Goal for Sr2ZnMoO6 (Fm-3m): find the pressure that gives a mean nearest-neighbour distance of 2.0978 Å, to within 0.0020 Å. Runs are done in UPET at the PET-MAD-S 1.6 level. We can set up runs at 0, 2.5, 5 and 7.5 GPa and at no other setting.

First run at 0 GPa: 2.1013 Å. So far the value is too high. Known from physics: pressure usually brings the atoms closer together. Next run uses 5 GPa and gives 2.0845 Å. The runs at 0 GPa and 5 GPa bracket the target. A run at 2.5 GPa in between gives 2.0926 Å. Neither 0 GPa nor 2.5 GPa comes within the tolerance, though 2.0978 Å lies between their results and no setting lies between them. Nearest: 0 GPa, with 2.1013 Å. Drawing a straight line between the results gives about 1.0 GPa.

Below are the runs, in the order they were done.

\begin{tabular}{lr}
\hline
pressure (GPa) & mean nearest-neighbour distance (Å) \\
\hline
0 & 2.1013 \\
5 & 2.0845 \\
2.5 & 2.0926 \\
\hline
\end{tabular}